# Search for the biaxial strain in the (0001) plane at which MoB2 (R-3m) reaches a target mean nearest-neighbour distance

For MoB2 (R-3m), the biaxial strain in the (0001) plane is varied until the mean nearest-neighbour distance is 1.940 Å within 0.001 Å. All runs use PBEsol in VASP. The available settings are limited to 0, +0.5, +1 and +1.5 %.

The search starts at 0 %, with a result of 1.929 Å. So far the result is too low, and because stretching a crystal usually moves its atoms apart, the search moves to +1 %: 1.940 Å. This is within the tolerance. The search is complete after two runs.